Which of 12 films that contain tin has a surface energy of 0.411 J/m², within 0.060 J/m²? We calculate the surface energy for one candidate at a time with r2SCAN in VASP.

Earlier calculations give the mean nearest-neighbour distance of every candidate. The values are listed below.

\begin{tabular}{lrrr}
\hline
candidate & crystal structure & film & mean nearest-neighbour distance (Å) \\
\hline
Sn4PbSe5(100) & I4/mmm & 4.2 Å & 2.77 \\
HfSnO4(110) & I4\_1md & 9.7 Å & 2.01 \\
PdSn4(110) & Ccce & 11.2 Å & 2.72 \\
Sr2HfSnO6(100) & I4/m & 5.7 Å & 2.08 \\
NiAg2Sn(100) & P4/nmm & 6.3 Å & 2.65 \\
PtSn4(001) & Ccce & 12.8 Å & 2.71 \\
SnSe(001) & rock salt & 15.0 Å & 2.84 \\
SnPb4Te3S2(11-20) & R-3m & 6.6 Å & 2.88 \\
Cu3AuSn4(10-10) & P-3m1 & 3.6 Å & 2.59 \\
YSn3(111) & Cu3Au type & 8.0 Å & 3.17 \\
Ti3Sn(0001) & P6\_3/mmc & 9.4 Å & 2.81 \\
Si2SnN4(010) & P2\_1/m & 6.1 Å & 1.72 \\
\hline
\end{tabular}

Among films that contain tin, a larger mean nearest-neighbour distance mostly goes with a lower surface energy. Earlier results show this, and the search uses it.

First candidate: Sr2HfSnO6(100). Result: 1.252 J/m². Too high. We pick a candidate with a larger mean nearest-neighbour distance, NiAg2Sn(100) (2.65 Å). The result is 1.041 J/m². The result is above the target. Next is SnPb4Te3S2(11-20), whose mean nearest-neighbour distance is larger, at 2.88 Å. It gives 0.452 J/m². This is the one that was looked for. The search stops after three runs.